The strain along [0001] under uniaxial stress at which Al2AsP (R3m) reaches a given density

At what strain along [0001] under uniaxial stress does the density of Al2AsP (R3m) come to 3.014 g/cm³, within 0.005 g/cm³? This is answered by calculations with PBE, carried out in GPAW. Calculations exist at -3, -1.5, 0, +1.5 and +3 %. Settings in between were not run.

The search starts at 0 %, where the result is 2.987 g/cm³. The current value is too low, and stretching a crystal usually lowers its density. The search therefore moves to -3 %, which gives 3.040 g/cm³. A linear estimate from the last two runs gives about -1.5 %. The next run is therefore at -1.5 %, the nearest available setting, and the result is 3.014 g/cm³. This meets the target of 3.014 g/cm³ within the tolerance. The search took three runs in total.

Below, the runs described in this section are gathered in one table, kept in the order in which they were made.

```json
[
  {"strain (%)": 0, "density (g/cm³)": 2.987},
  {"strain (%)": -3, "density (g/cm³)": 3.040},
  {"strain (%)": -1.5, "density (g/cm³)": 3.014}
]
```